### Tuning the mean nearest-neighbour distance of SnO2 (rutile) by thickness of a film with (100) faces

The thickness of a film with (100) faces is sought at which the mean nearest-neighbour distance of SnO2 (rutile) comes to 1.967 Å, to within 0.002 Å. Runs use rigid-ion Morse with LAMMPS. Calculations are available only at 4.8, 7.2, 9.5 and 11.9 Å.

The first run, at 7.2 Å, gives 1.990 Å. Since the result exceeds the target and a single run cannot show the direction, 9.5 Å is tried next. The result is 2.001 Å. Since the last step led away from the target, the search turns to 4.8 Å. The result is 1.967 Å. This value is close enough to 1.967 Å, so no further runs are needed. Total: three runs.